**Target band gap within crystals of space group Aem2 that contain oxygen: candidate search**

Sought is the crystal among 10 crystals of space group Aem2 that contain oxygen with a band gap of 2.7 eV, within 0.2 eV. The band gap is calculated one candidate at a time with PBEsol in VASP. The formation energy of each candidate is known from earlier calculations and is listed below.

| candidate | formation energy (eV/atom) |
|---|---|
| La2TeSO2 | −2.59 |
| LaMgScO4 | −3.19 |
| InCuO | −0.45 |
| LiVPO5 | −2.39 |
| CaZrTiPbO6 | −2.87 |
| LaYMgO4 | −3.28 |
| LaLuMgO4 | −3.23 |
| LaMgAlO4 | −2.97 |
| GaCd2AuO4 | −0.95 |
| GaCd2AgO4 | −1.09 |

Among crystals of space group Aem2 that contain oxygen, a higher formation energy has mostly been found together with a smaller band gap in earlier calculations, and the search is guided accordingly.

The search starts with GaCd2AgO4, for which 0.0 eV is obtained. Since the value is too low, CaZrTiPbO6 is calculated next for its lower formation energy of −2.87 eV/atom. The result is 2.6 eV. The crystal sought is thus identified after two runs.